The task is to find the strain along [100] under uniaxial stress at which BaAgSeF (P4/nmm) has a volume per atom of 21.551 Å³, to within 0.010 Å³. Each run uses PBEsol in the unnamed code. Runs can only be done at 0, +1, +2 and +3 %. Nothing in between is available.

We start at 0 % and obtain 21.476 Å³. We know that stretching a crystal usually gives it more volume. With the value so far too low, the next setting to try is +1 %. It gives 21.544 Å³. This lies within the tolerance, and the search ends.